To find the pressure that gives TaNb2VN4 (Pmm2) a mean nearest-neighbour distance of 2.146 Å within 0.001 Å, I ran PBEsol calculations in GPAW. The setup allows runs at 0, 3, 6 and 9 GPa and at no other settings.

At 0 GPa, the first run gives 2.159 Å. The value so far is too high. Since pressure usually brings the atoms closer together, the next run was 6 GPa, which gave 2.146 Å. The result is within the tolerance. The search is finished after two runs.